### Locating a desired electron affinity among films that contain tin

Among 9 films that contain tin, one with an electron affinity of 4.048 eV, within 0.050 eV, was searched for by calculating candidates one by one with rev-vdW-DF2 in CP2K 2026.2. All calculations were performed on structures relaxed beforehand with PBE. The band gap of each candidate, known from earlier calculations, is listed in the following table.

| candidate | crystal structure | film | band gap (eV) |
|---|---|---|---|
| Si2Ge3Sn(100) | Pmn2_1 | 4.1 Å, H-capped | 1.95 |
| Si2Sn(110) | Imma | 3.9 Å, H-capped | 3.06 |
| Si2Ge2SnC(100) | Imm2 | 3.8 Å | 0.85 |
| Sr2ZrSnO6(100) | P4/mbm | 5.8 Å | 2.60 |
| Ge5Sn(11-20) | P3m1 | 6.3 Å, H-capped | 0.93 |
| Si3Ge3SnC(010) | Cm | 3.8 Å | 0.71 |
| SnGeSiC(11-20) | P3m1 | 7.5 Å | 0.17 |
| SiGe2Sn(11-20) | P3m1 | 4.2 Å, H-capped | 2.41 |
| SiSnC2(110) | I-42d | 10.1 Å | 0.49 |

Among films that contain tin, a larger band gap has mostly gone with a smaller electron affinity in earlier results. The search was guided by this relation.

The first candidate, SiGe2Sn(11-20), gives an electron affinity of 3.128 eV. The result falls short of the target. Moving to a smaller band gap, we calculated Ge5Sn(11-20) (0.93 eV) and obtained 3.886 eV. From the last two results, a straight line meets the target at a band gap of roughly 0.61 eV. Among those left, Si3Ge3SnC(010) is nearest with 0.71 eV, and its result is 4.049 eV. Accordingly, this is the crystal being sought, found after three runs.